The task for Cu6PtIr3 (P-6m2) is to find the pressure that brings its density to 15.735 g/cm³, within 0.020 g/cm³, using LDA calculations in SIESTA 5.4.2. Available settings for the runs: 0, 2, 4, 6 and 8 GPa, and no others.

Starting point 0 GPa yields 15.280 g/cm³.
Because pressure raises the density, a value that is too low means stepping toward 4 GPa. Result: 15.518 g/cm³.
From the last two runs, a linear estimate gives roughly 7.6 GPa. The closest setting that can be run is 8 GPa, and it yields 15.739 g/cm³.
Close enough to 15.735 g/cm³. Done after three runs.